Which of 11 sheets that contain phosphorus has a band gap of 0.78 eV, to within 0.07 eV? The band gap is calculated for one candidate at a time, with PBE in Quantum ESPRESSO 7.5. For each candidate the mean nearest-neighbour distance is known from earlier work, and the values are shown below.

```
candidate	mean nearest-neighbour distance (Å)
WPBr	2.522
V2SbPSe6	2.426
ZnAlGaP2I2	2.410
ZnAl2P2I2	2.424
PbPS3	2.243
BP	1.855
TaInPCl	2.533
ZrTiP2Cl2	2.516
MnFeP2S6	2.145
Ga2SbPSe6	2.452
TaInPBr	2.573
```

To guide the choice, we rely on earlier results for sheets that contain phosphorus: where the mean nearest-neighbour distance is larger, the band gap is mostly smaller. We start with ZrTiP2Cl2. Its band gap is calculated to be 0.00 eV. To bring the value up, we pick a crystal with a smaller mean nearest-neighbour distance: ZnAlGaP2I2, at 2.410 Å. This gives 1.82 eV. The last two results, joined by a straight line, point to a mean nearest-neighbour distance near 2.471 Å. We therefore try Ga2SbPSe6 (2.452 Å), the nearest remaining candidate, and obtain 0.78 eV. The target of 0.78 eV is met within the tolerance, so this is the crystal we wanted.